Screening films that contain copper for a given electron affinity

I went looking among 8 films that contain copper for one with an electron affinity of 4.27 eV (tolerance 0.05 eV), running GPAW 26.7.0 with LDA on one candidate after another. Before these calculations I had relaxed the crystal structures with PBEsol. From earlier calculations, the band gap of each candidate is already known:

| candidate | crystal structure | film | band gap (eV) |
|---|---|---|---|
| LiCuBr2(100) | Pmn2_1 | 4.0 Å | 2.31 |
| GaCuS2(11-20) | P3m1 | 3.7 Å | 1.96 |
| AlCuSe2(110) | I-42d | 3.9 Å | 2.40 |
| Li3Cu2I5(110) | – | 10 Å, Cu at the surface | 1.48 |
| GaCuSe2(110) | I-42d | 4.0 Å | 1.83 |
| InCuSe2(11-20) | R3m | 8.2 Å | 0.28 |
| MgCu2O3(100) | Pmmn | 4.0 Å | 0.21 |
| CuInS2(110) | I-42d | 7.8 Å | 0.70 |

I chose with one rule in mind: for films that contain copper, earlier results show the band gap and the electron affinity mostly move in opposite directions, so a larger band gap points to a smaller electron affinity.

1. The first crystal I calculated was LiCuBr2(100), which gave 2.60 eV.
2. That was too low. I tried CuInS2(110) next, with a band gap of 0.70 eV, which is smaller, and found 4.52 eV.
3. The result exceeded the target, and a candidate with a larger band gap was chosen, Li3Cu2I5(110) at 1.48 eV. This gave 4.51 eV.
4. Too high. Next I took GaCuSe2(110), whose band gap is larger (1.83 eV), and got 3.78 eV.

In short, the search is over and nothing matched. The rule behind the search, together with what I have seen so far, puts the wanted band gap between 1.48 eV and 1.83 eV. Not one of the candidates left to try lies between those values. Across four runs, the closest I came was Li3Cu2I5(110), at 4.51 eV.